### Which of the films that contain germanium has the wanted ionisation energy

The target is an ionisation energy of 6.56 eV, within 0.09 eV. There are 11 films that contain germanium to choose from. Candidates are calculated one by one, using PBEsol in VASP. Each candidate's band gap comes from an earlier calculation. The table gathers these values.

```
candidate          crystal structure             film  band gap (eV)
SiGe3Sn2(11-20)                 P3m1  6.3 Å, H-capped            1.1
GeSnS2(010)                       Cm            5.8 Å            0.3
Si5Ge(100)                     I-4m2  7.7 Å, H-capped            1.1
GeSnO4(100)                  P-42_1m            4.6 Å            2.5
Si4GeC3(010)                      Cm            8.0 Å            0.5
GeTe2O6(010)                  P2_1/c           10.3 Å            2.5
SiGeN2O(010)                      Cm            6.0 Å            1.9
MgGeAsP(11-20)                   R3m            8.0 Å            0.4
Ge3Sn(11-20)                    P3m1  4.2 Å, H-capped            2.5
GeSn2Te2Se(11-20)               P3m1            6.4 Å            0.3
Li2ZnGeO4(010)                  C2/m            7.3 Å            2.3
```

For films that contain germanium, earlier results link two properties. When the band gap is larger, the ionisation energy is mostly higher. The search follows this trend.

Start with GeSnO4(100). The calculation gives 8.43 eV.

The value is too high. The next crystal, SiGe3Sn2(11-20), has a smaller band gap: 1.1 eV. It gives 4.65 eV.

A straight line through the last two results puts the target at a band gap of about 1.8 eV. Among the crystals left, SiGeN2O(010) comes nearest, at 1.9 eV. It gives 6.60 eV.

The search ends here. This crystal is the one sought.